Which of the crystals that contain copper has the longitudinal speed of sound we need

The question was which of these 12 crystals that contain copper reaches a longitudinal speed of sound of 5.2 km/s, give or take 0.1 km/s. I worked through them one by one with SevenNet-0 in SevenNet. Earlier calculations give the volume per atom for each candidate, as follows:

| candidate | structure | volume per atom (Å³) |
|---|---|---|
| ScGaCu2O4 | Imm2 | 12.284 |
| NaCuHg | P-6m2 | 21.360 |
| YCuO3 | cubic perovskite | 10.832 |
| Cu3Ag6Pd3Sn4 | Cm | 17.315 |
| MnCu3 | Cmmm | 12.398 |
| AlInCu2O4 | R-3m | 12.156 |
| Co2CuAg | R3m | 12.969 |
| Mn2CuO3 | I4/mmm | 10.648 |
| Mg2Cu3O5 | I-4m2 | 11.836 |
| LiCuPd | Imma | 15.471 |
| Ga2CuAgTeSe3 | P1 | 25.583 |
| Fe2Ni4CuPt | P2/m | 11.826 |

Among crystals that contain copper, a larger volume per atom has mostly gone with a lower longitudinal speed of sound in earlier results. I let that steer which candidate to try.

First up was NaCuHg, at 2.2 km/s. As the last result was too low, the search moved to a smaller volume per atom and took YCuO3 (10.832 Å³), giving 7.0 km/s. Joining the last two results with a straight line, I expected the target at a volume per atom of roughly 14.780 Å³. So I took LiCuPd (15.471 Å³) and got 4.7 km/s. From a linear estimate based on the last two results, the target should be near a volume per atom of 14.463 Å³. The closest remaining candidate is Co2CuAg, at 12.969 Å³, which gave 4.2 km/s. With Co2CuAg I ended up further from the target, which the rule of thumb didn't predict. Other factors besides volume per atom must matter. I kept going. As the last result was too low, the search moved to a smaller volume per atom and took Fe2Ni4CuPt (11.826 Å³), giving 5.3 km/s. So this one fits, and I did not need to look further.